Tuning CoPtSiGe (Pm) to a chosen mean nearest-neighbour distance by varying the biaxial strain in the (001) plane

For CoPtSiGe (Pm), we look for the biaxial strain in the (001) plane at which the mean nearest-neighbour distance comes to 2.393 Å within 0.001 Å. All runs use PET-OMat-S and are done in UPET. Runs can be done at -1.5, -0.75, 0, +0.75 and +1.5 %, but not at any setting in between or beyond.

We start at 0 % and get 2.385 Å. Physics helps here: stretching a crystal usually moves its atoms apart. As the current value is too low, we move to +0.75 %. The result is 2.389 Å.

A linear estimate from the last two runs points to about +1.50 %. We use +1.5 %, the nearest setting we can run, and obtain 2.393 Å. That meets the target of 2.393 Å. The search is complete after three runs.